For TaC (rock salt), we look for the share of Ta replaced by Mo that gives a density of 13.90 g/cm³ within 0.30 g/cm³. Each run is a calculation with MS-B86bl in VASP 6.6.1. Only the settings 0, 25, 50, 75 and 100 % can be used in the calculations.

A first calculation is made at 100 %. The result is 8.67 g/cm³.

An extreme setting was tried first. Its result falls short of the target, which leaves settings on one side only. Next: 75 %, with 10.18 g/cm³.

According to a straight line through the last two points, the target lies at roughly 13 %. At 25 %, the nearest available setting, the value is 13.07 g/cm³.

A linear estimate from the last two runs places the target near 11 %. We therefore run at 0 %, the closest setting available, and obtain 14.45 g/cm³.

The results for the neighbouring settings 0 % and 25 % enclose the target of 13.90 g/cm³, but both miss the tolerance. Of the two, 0 % is closer, at 14.45 g/cm³. A linear fit between them suggests that the target would be met at about 10 %.

The table below lists all runs described above, in the order in which they were carried out.

```
share replaced (%)  density (g/cm³)
100                            8.67
75                            10.18
25                            13.07
0                             14.45
```